# Searching films with (100) faces for a chosen minimum direct gap

Which of 12 films with (100) faces has a minimum direct gap of 3.20 eV, within 0.10 eV? To answer this, we calculate the minimum direct gap with PBEsol in the unnamed plane-wave code, one candidate at a time.

We begin with what is already known. Earlier calculations provide the mean nearest-neighbour distance for every candidate, and these values are collected here.

| candidate | crystal structure | film | mean nearest-neighbour distance (Å) |
|---|---|---|---|
| ZrO2(100) | P4_2/nmc | 5.4 Å | 2.061 |
| Ba2ZrO4(100) | I4/mmm | 4.2 Å | 2.176 |
| Ca2SnO4(100) | Pbam | 14.3 Å | 2.131 |
| LaTaSi2O8(100) | I-4m2 | 10.3 Å | 1.730 |
| ZrHfO4(100) | Pmmn | 8.9 Å | 2.050 |
| Sr2MgSb2(100) | Cmc2_1 | 9.5 Å | 2.970 |
| Cd2SiSnP4(100) | I-4 | 14.4 Å | 2.353 |
| Zn5TeSe4(100) | I-4m2 | 6.1 Å | 2.419 |
| BaZn2P2(100) | I4/mmm | 7.9 Å | 2.517 |
| K2Na3Cl5(100) | I4/mmm | 8.4 Å | 2.812 |
| TeO2(100) | P4_12_12 | 9.7 Å | 1.890 |
| BaSrCa2Sb2O(100) | I4mm | 4.8 Å | 2.688 |

For films with (100) faces, a larger mean nearest-neighbour distance has mostly gone together with a smaller minimum direct gap in earlier results. We use this to decide which candidate to try.

For the first candidate, Ca2SnO4(100), the minimum direct gap is 1.90 eV. That is too low, so the next candidate should have a smaller mean nearest-neighbour distance: LaTaSi2O8(100), at 1.730 Å. It gives 3.14 eV. With this result the search ends: this crystal is the one that was looked for.